Target: c-axis phonon-limited resistivity at 300 K = 12 μΩ cm ± 2 μΩ cm. Candidates: 9 crystals that contain lanthanum. Method: PBEsol in the unnamed code, one candidate per run.

Values of Drude plasma energy for the candidates, from earlier calculations:

| candidate | Drude plasma energy (eV) |
|---|---|
| LaCu2Si2 (I4/mmm) | 4.937 |
| LaI (NiAs type) | 2.984 |
| LaRh2B2C (I4/mmm) | 4.442 |
| LaTe (NiAs type) | 3.028 |
| LaRuSi (P4/nmm) | 3.582 |
| LaCo2Ge2 (I4/mmm) | 3.834 |
| LaH (NiAs type) | 3.755 |
| LaGaRu (P4/nmm) | 2.558 |
| LaRu2P2 (I4/mmm) | 4.465 |

The choice is guided by earlier results for crystals that contain lanthanum, in which a higher Drude plasma energy was mostly accompanied by a lower c-axis phonon-limited resistivity at 300 K. Run 1: LaGaRu, 54 μΩ cm. Too high. Next: LaRu2P2, with a higher Drude plasma energy (4.465 eV). Result: 19 μΩ cm. From a straight line through the two latest results, the Drude plasma energy sought is about 4.846 eV, so LaCu2Si2, whose Drude plasma energy of 4.937 eV is nearest among those remaining, is calculated next. It gives 12 μΩ cm. With this result the crystal matches the target of 12 μΩ cm within the tolerance, and the search stops.